To find which of 11 films with (110) faces that contain antimony has a surface energy of 1.22 J/m² within 0.04 J/m², calculations with PBE in VASP were carried out candidate by candidate. The candidates are listed below together with their mean nearest-neighbour distance, as determined in earlier calculations.

```
candidate	crystal structure	film	mean nearest-neighbour distance (Å)
Li2PtSb(110)	F-43m	6.7 Å	2.63
ZnSnSb2(110)	I-42d	4.5 Å	2.70
Ba2AgSb(110)	Heusler	14.8 Å	3.55
AlInSbAs(110)	P222_1	13.1 Å	2.59
Ga2Ni3Sb2(110)	C2/m	10.9 Å	2.42
AlSb(110)	zinc blende	11.0 Å	2.68
BSb(110)	zinc blende	5.6 Å	2.26
ZrCoSb(110)	half-Heusler	6.5 Å	2.55
Na3Sb(110)	Fm-3m	5.3 Å	3.10
CdAuSb(110)	half-Heusler	11.8 Å	2.84
Sb4Te3Se3(110)	C2/m	7.0 Å	2.71
```

For films with (110) faces that contain antimony, earlier results indicate that the surface energy is mostly lower where the mean nearest-neighbour distance is larger. This was taken into account when the candidates were chosen.

1. The first candidate is ZnSnSb2(110), whose surface energy was calculated as 0.37 J/m².
2. This result is too low, so a candidate with a smaller mean nearest-neighbour distance was taken next: BSb(110), with a mean nearest-neighbour distance of 2.26 Å. It gave 1.21 J/m².

With this, the sought crystal was found after two runs in total.